Among 14 crystals of four elements, we look for one with a density of 7.244 g/cm³, to within 0.200 g/cm³. Each candidate is calculated in turn, with PBE in VASP.

The table below gives the mean atomic mass of each candidate, which is known beforehand.

| candidate | mean atomic mass (u) |
|---|---|
| Ba2NbSbO6 (Amm2) | 59 |
| Mg3ZnSi2O8 (R-3m) | 23 |
| Mg3Zn2CdS6 (Pm) | 42 |
| NaLiI6O16 (P-4) | 44 |
| BaSn2PbO6 (P4/mmm) | 68 |
| Sr2Hg2TeC (P-6) | 119 |
| Lu2ZrS2N2 (P-6m2) | 76 |
| Al8Te3Se2S3 (P4mm) | 53 |
| In8SbAsP6 (Cm) | 81 |
| In3Ag3PbSb (Pm) | 125 |
| Cs2NaBiI6 (I4/mmm) | 126 |
| HfTiMoN3 (Imm2) | 61 |
| Li2Be2CS (P4mm) | 13 |
| Li4InAuPb2 (R-3m) | 94 |

Earlier results give a guide for crystals of four elements: when the mean atomic mass is higher, the density is mostly higher as well.

1. Starting with In8SbAsP6, we get 4.827 g/cm³.
2. Since the result is below the target, we pick Sr2Hg2TeC, with a higher mean atomic mass of 119 u. Result: 7.225 g/cm³.

That is within the tolerance, so the search is over.